Candidates from crystals that contain zinc with a target band gap

To find which of 11 crystals that contain zinc reaches a band gap of 2.0 eV within 0.1 eV, the band gap is calculated for one candidate after another with PBEsol in VASP 6.6.1. Known values of mean atomic mass for the candidates:

```json
[
  {"candidate": "MgZn3O4", "structure": "Cc", "mean atomic mass (u)": 36},
  {"candidate": "Zn6Te5Se", "structure": "P31m", "mean atomic mass (u)": 92},
  {"candidate": "MgZn2Cd2Te5", "structure": "Imm2", "mean atomic mass (u)": 102},
  {"candidate": "LaZn3Pb2", "structure": "P6/mmm", "mean atomic mass (u)": 125},
  {"candidate": "ZnCd3Se4", "structure": "P3m1", "mean atomic mass (u)": 90},
  {"candidate": "Zn4CdSe3S2", "structure": "R3m", "mean atomic mass (u)": 67},
  {"candidate": "Zn2Cd3Te2S3", "structure": "Cm", "mean atomic mass (u)": 82},
  {"candidate": "ZnIn2S4", "structure": "spinel", "mean atomic mass (u)": 60},
  {"candidate": "ZnSiO3", "structure": "R3m", "mean atomic mass (u)": 28},
  {"candidate": "Eu3Zn6AsP5", "structure": "P31m", "mean atomic mass (u)": 72},
  {"candidate": "ZnCdTe2", "structure": "P-4m2", "mean atomic mass (u)": 108}
]
```

For crystals that contain zinc, previous results link a higher mean atomic mass to a smaller band gap in most cases, which informs the next choice.

Starting with Eu3Zn6AsP5 gives a band gap of 0.0 eV. To bring the value up, ZnSiO3 is taken next, with a lower mean atomic mass of 28 u. It gives 2.0 eV. This is the crystal that was looked for, after two runs.